## Tuning the density of MgZnO2 (R3m) by biaxial strain in the (0001) plane

We search for the biaxial strain in the (0001) plane that brings the density of MgZnO2 (R3m) to 4.31 g/cm³ ± 0.01 g/cm³, using PET-OMAD-S in UPET. Runs are restricted to -2.4, -1.2, 0, +1.2 and +2.4 %, with no intermediate settings possible.

The search begins at 0 %, with a result of 4.26 g/cm³.
The search moves to -2.4 %, because the value is too low and stretching a crystal usually lowers its density. The result there is 4.39 g/cm³.
The last two runs, joined by a straight line, point to about -0.9 %. At -1.2 %, the nearest setting available, the result is 4.32 g/cm³.
The value of 4.32 g/cm³ at -1.2 % is within tolerance, so the search stops after three runs.